The aim here is a band gap of 2.932 eV for GaInSeS (single layer), accurate to 0.009 eV, and the setting to vary is the biaxial strain in its plane. All runs use GLLB-SC in GPAW. The crystal structures were relaxed beforehand with r2SCAN. It is worth stating the constraint explicitly: the only settings available for runs are -0.75, 0, +0.75 and +1.5 %.

The first calculation is done at +1.5 %. It gives 2.868 eV. The first run used a setting at one end of the available range, and its value came out too low. Only settings on one side remain, so the next run uses 0 %. It gives 2.990 eV.

A straight line through the last two runs reaches the target at about +0.71 %. The nearest available setting is +0.75 %, and it gives 2.928 eV. This is within the tolerance, and the search is complete after three runs.